The aim is to find which of 12 crystals that contain germanium has a transverse speed of sound of 3.1 km/s, within 0.1 km/s. The transverse speed of sound is calculated for one candidate at a time with MACE-MPA-0 in MACE 0.3.16.

Values of volume per atom from earlier calculations are collected for all candidates in the following table.

| candidate | structure | volume per atom (Å³) |
|---|---|---|
| Ge3Sn | P-4m2 | 26.1 |
| Cd2GeSn2O8 | C2/m | 14.3 |
| CaCu2GeTe4 | Aem2 | 29.6 |
| Ge11Sn | P3m1 | 24.3 |
| Si2GeSnO8 | Immm | 9.6 |
| GeSn | zinc blende | 28.5 |
| CoGe | CsCl type | 11.9 |
| ZnGeO3 | C2/m | 11.0 |
| ZrHfSiGe | P4/mmm | 19.7 |
| Si5Ge3C2 | Cm | 16.2 |
| Ni7PtSi6Ge2 | Pm | 12.9 |
| CoPd5Si2Ge | Pm | 14.2 |

The next candidate was chosen using a trend from earlier results for crystals that contain germanium: a larger volume per atom mostly goes with a lower transverse speed of sound.

For the first candidate, Cd2GeSn2O8, the result is 2.5 km/s. This is too low, so a crystal with a smaller volume per atom is next: Si2GeSnO8, whose volume per atom is 9.6 Å³. It gives 5.0 km/s. A linear estimate from the last two results points to a volume per atom of about 13.2 Å³. The closest remaining candidate is Ni7PtSi6Ge2, with 12.9 Å³, which gives 3.0 km/s. The search stopped here, since this crystal gives the required value within the tolerance.